**Finding the pressure that gives Sc3InN4 (Pm-3m) a chosen change in volume per atom**

This search looks for the pressure that gives Sc3InN4 (Pm-3m) a change in volume per atom of -7.63 %. The tolerance is 0.30 %. Each run uses LDA in the unnamed plane-wave code. The search is limited to 5, 10, 15 and 20 GPa. Runs cannot be made at any other setting.

First run: at 15 GPa, the value is -5.85 %. The result lies above the target. A second setting is needed to see the trend. At 5 GPa, the value is -2.16 %. A linear estimate from the last two runs points to about 19.8 GPa. The closest setting that can be used is 20 GPa. The result there is -7.46 %. This lies within the tolerance. The search took three runs.